## Finding a suitable band gap among crystals that contain antimony

Using HSEsol in VASP, we calculate the band gap of 8 crystals that contain antimony one at a time until one reaches 0.36 eV, within 0.05 eV. The structures used here had previously been relaxed with LDA.

The following table gives the mean atomic mass, already available for all candidates.

| candidate | structure | mean atomic mass (u) |
|---|---|---|
| In4Sb3P | P-43m | 107 |
| InSb | zinc blende | 118 |
| Ga3Sb2As | I-4m2 | 88 |
| Al3Sb2As | I-4m2 | 67 |
| Ba2TaSbO6 | Fm-3m | 67 |
| Al2InSb3 | P3m1 | 89 |
| In3Sb2As | I-4m2 | 110 |
| AlGaIn2Sb4 | R3m | 102 |

Earlier results for crystals that contain antimony show that those with a higher mean atomic mass mostly have a smaller band gap. This trend guides the choice among the candidates. A first calculation on Al3Sb2As yields 1.60 eV. Since the value is too high, we move to a crystal with a higher mean atomic mass, namely AlGaIn2Sb4 at 102 u. Its result is 0.45 eV. A straight line through the last two results puts the target at a mean atomic mass of about 105 u. Among the remaining candidates, In4Sb3P comes nearest, at 107 u, and it gives 0.54 eV. For In4Sb3P, the value moved the wrong way despite its mean atomic mass, which shows that other factors play a part. The search goes on. As the value is too high, the next candidate should have a higher mean atomic mass. For In3Sb2As, with 110 u, the calculation gives 0.33 eV. The search thus ends with this crystal, which matches the target of 0.36 eV within the tolerance. In total it took four runs.